The aim was to find the biaxial strain in the (0001) plane at which the mean nearest-neighbour distance of MgZnSn2O6 (R3) reached 2.028 Å, within 0.002 Å. This was determined by calculations with rigid-ion Morse in LAMMPS. The calculations were restricted to -2.4, -1.2, 0, +1.2 and +2.4 %, and no other settings were available.

A first calculation was carried out at 0 % and gave 2.017 Å. The current value was too low, and because stretching a crystal usually moves its atoms apart, the search turned to the side this implied. At +1.2 % the result was 2.028 Å. As this was within the tolerance, the search stopped at that point.